Our aim was to tune the share of Mn replaced by Fe until the density of Mn3Co2Ni7 (P2/m) came within 0.010 g/cm³ of 8.552 g/cm³. All runs were done in MACE with MACE-MPA-0. The calculations could be done at 0, 33.3, 66.7 and 100 % only.

At 33.3 %, the result is 8.477 g/cm³.

That falls short of the target. To find out which direction helps, we made a second run at 0 % and got 8.398 g/cm³.

The linear estimate from the last two runs is about 65 %. We used 66.7 %, the nearest available setting, which gives 8.547 g/cm³.

That is within the tolerance, so the search stops here.

All of the runs described so far are summarised in the table below, in the order in which they were made.

| share replaced (%) | density (g/cm³) |
|---|---|
| 33.3 | 8.477 |
| 0 | 8.398 |
| 66.7 | 8.547 |